Using SevenNet-0 in SevenNet 0.13.0, we calculate the Young's modulus of 15 crystals with the rock-salt structure one after another until one reaches 115.2 GPa within 10.0 GPa.

The table below lists the mean nearest-neighbour distance of each candidate from earlier calculations.

```json
[
  {"candidate": "GeSe", "mean nearest-neighbour distance (Å)": 2.8506},
  {"candidate": "MoC", "mean nearest-neighbour distance (Å)": 2.1893},
  {"candidate": "GeTe", "mean nearest-neighbour distance (Å)": 3.0041},
  {"candidate": "ZrAs", "mean nearest-neighbour distance (Å)": 2.7405},
  {"candidate": "SnS", "mean nearest-neighbour distance (Å)": 2.9249},
  {"candidate": "LaS", "mean nearest-neighbour distance (Å)": 2.9385},
  {"candidate": "HfC", "mean nearest-neighbour distance (Å)": 2.3251},
  {"candidate": "TiC", "mean nearest-neighbour distance (Å)": 2.1676},
  {"candidate": "ZrC", "mean nearest-neighbour distance (Å)": 2.3614},
  {"candidate": "AlN", "mean nearest-neighbour distance (Å)": 2.0319},
  {"candidate": "MgSe", "mean nearest-neighbour distance (Å)": 2.7564},
  {"candidate": "SnTe", "mean nearest-neighbour distance (Å)": 3.2045},
  {"candidate": "NiS", "mean nearest-neighbour distance (Å)": 2.3699},
  {"candidate": "ZrN", "mean nearest-neighbour distance (Å)": 2.3079},
  {"candidate": "BaS", "mean nearest-neighbour distance (Å)": 3.2308}
]
```

Among crystals with the rock-salt structure, a larger mean nearest-neighbour distance mostly goes with a lower Young's modulus in earlier results. We use this trend to choose the next candidate. We start with ZrC, whose Young's modulus comes out at 377.8 GPa. This is too high, so we turn to a crystal with a larger mean nearest-neighbour distance: GeTe, with 3.0041 Å, gives 89.8 GPa. The straight line through the last two results meets the target at a mean nearest-neighbour distance of about 2.9474 Å, so LaS, with 2.9385 Å, comes next. It gives 69.9 GPa. The result for LaS moves away from the target, against the rule of thumb, so mean nearest-neighbour distance alone does not determine the outcome. We continue the search. Being below the target, this points to a crystal with a smaller mean nearest-neighbour distance, and GeSe, at 2.8506 Å, yields 97.5 GPa. A linear estimate from the last two points suggests a mean nearest-neighbour distance near 2.7942 Å. The closest remaining candidate is MgSe, at 2.7564 Å, giving 83.6 GPa. Here MgSe breaks the expected trend, ending further from the target, and mean nearest-neighbour distance therefore cannot decide alone. The search continues. To bring the value up, we select ZrAs, whose mean nearest-neighbour distance of 2.7405 Å is smaller, and obtain 117.7 GPa. This crystal is the one sought, and the search ends.